# Searching crystals of three elements for a chosen density

The task is to find, among 10 crystals of three elements, one with a density of 4.213 g/cm³, give or take 0.100 g/cm³. Each candidate is calculated in turn with RPBE+D3 in GPAW 26.7.0. We already know the mean atomic mass of all candidates. Here it is:

| candidate | mean atomic mass (u) |
|---|---|
| Ga3As2P (Imm2) | 65.0 |
| GaInTe2 (P6_3mc) | 109.9 |
| NaClO4 (Cmcm) | 20.4 |
| GaInS2 (P6_3mc) | 62.2 |
| Mg2PI (P3m1) | 51.6 |
| LiBiO3 (R-3c) | 52.8 |
| Si2SnC3 (P3m1) | 35.2 |
| MgHgI4 (P-4m2) | 122.1 |
| Al2PN (P3m1) | 24.7 |
| GaInSe2 (P6_3mc) | 85.6 |

Earlier results for crystals of three elements show a pattern. Those with a higher mean atomic mass mostly have a higher density. That helps steer the search.

First up is Mg2PI, with a result of 3.405 g/cm³.

The result is too low. The next pick is Ga3As2P, with a higher mean atomic mass of 65.0 u. It returns 4.750 g/cm³.

A straight line through the last two results puts the target at a mean atomic mass of about 59.6 u. Of the candidates left, GaInS2 comes nearest, at 62.2 u. It gives 4.194 g/cm³.

That makes this crystal the answer. It took three runs to find it.